Among 10 crystals of space group Pmmm, one with a formation energy of −3.22 eV/atom (tolerance 0.06 eV/atom) is sought. The formation energy is calculated candidate by candidate using SevenNet-0+D3(BJ) in SevenNet.

Earlier calculations give the following volume per atom for the candidates:

```
candidate      volume per atom (Å³)
BaSrHfTiO6                    13.37
Hf4SiGeSn2O16                 11.51
GeSnO4                        11.06
ZrHfTi2O8                     11.72
SnSiO4                        10.19
ZrTiO4                        11.87
SiGeSn2O8                     10.65
SrHfTiPbO6                    13.10
HfTiO4                        11.56
BaSrTiSnO6                    13.23
```

Among crystals of space group Pmmm, a larger volume per atom has mostly gone with a lower formation energy in earlier results. The search uses this to pick the next candidate. The first calculation, for SnSiO4, gives a formation energy of −2.04 eV/atom. Since this lies above the target, the next candidate is ZrTiO4, with a larger volume per atom of 11.87 Å³. It gives −3.18 eV/atom. With this result the crystal sought has been found, and the search ends.